Calculations with r2SCAN in GPAW 26.7.0 seek the pressure at which the mean nearest-neighbour distance of KNaAl2Ge2 (P4mm) equals 2.71 Å, within 0.01 Å. Runs can be made at 0, 2, 4, 6 and 8 GPa only.

The first run, at 0 GPa, gives 2.82 Å. So far the value was too high. The search moved to 4 GPa because pressure usually brings the atoms closer together. This run gave 2.77 Å.

By a linear estimate, the target lies at about 8.8 GPa. The run is made at 8 GPa, the nearest possible setting. It yields 2.72 Å. The value is within the tolerance of the target, so the search stopped.